# A search for a given effective electron mass among crystals that contain niobium

The goal is an effective electron mass of 2.71 mₑ, within 0.09 mₑ. There are 8 crystals that contain niobium to choose from, and each is calculated with r2SCAN+rVV10 in VASP only when needed.

Before starting, look at the band gap of the candidates, which earlier calculations provide:

| candidate | structure | band gap (eV) |
|---|---|---|
| NbFeBi | half-Heusler | 0.85 |
| NbGaC2 | P6_3mc | 0.37 |
| Li2TaNbO6 | C2 | 4.06 |
| Na2TaNbO6 | C2 | 4.32 |
| NbPb2BiO6 | Pmm2 | 1.57 |
| Nb2O5 | Cm | 2.98 |
| NbSn2BiO6 | R3 | 2.02 |
| Na2TaNbO6 | R3 | 3.25 |

For crystals that contain niobium, the band gap and the effective electron mass mostly rise together in earlier results, with a larger band gap going with a larger effective electron mass. The choice below follows this.

As a first candidate, NbFeBi gives 0.35 mₑ.

The result is too low, so the search moves to a larger band gap. For Na2TaNbO6 (C2), with 4.32 eV, the value is 2.66 mₑ.

Since the result lies within the tolerance, the search is over and this crystal is the one sought.